Search among crystals that contain oxygen for a target minimum direct gap

The target was a minimum direct gap of 1.1 eV, within 0.1 eV, among 10 crystals that contain oxygen. Calculations used SG4 in VASP 6.6.1, one candidate at a time. Structure relaxation had been done earlier with r2SCAN. The table below gives the known mean atomic mass of every candidate.

```
candidate,structure,mean atomic mass (u)
Nb2O5,C2/m,37.97
CaTiO3,R3c,27.19
MgTiO3,R3c,24.03
SrTiO3,R3c,36.70
Ba2Sr2P2O,I4/mmm,75.41
GaIn2Cu3O6,C2/m,48.83
CdTiO3,R3c,41.65
HfGeN2O,Cc,59.03
AlIn2Cu3O6,C2/m,45.27
ScIn2Cu3O6,C2/m,46.77
```

For crystals that contain oxygen, earlier results indicated that the minimum direct gap was mostly smaller when the mean atomic mass was higher. Candidates were picked on that basis.

First, CaTiO3 was calculated. Its minimum direct gap came out as 2.9 eV. Too high. A higher mean atomic mass was sought, and GaIn2Cu3O6, at 48.83 u, gave 0.5 eV. The last two results, joined by a straight line, pointed to a mean atomic mass of about 43.42 u. Among the remaining crystals, CdTiO3 was closest at 41.65 u, giving 2.5 eV. A straight line through the two latest results set the target near a mean atomic mass of 46.68 u, so ScIn2Cu3O6, at 46.77 u, was calculated next. It gave 1.1 eV. It matched 1.1 eV within the tolerance, which identified it as the crystal looked for. The search took four runs.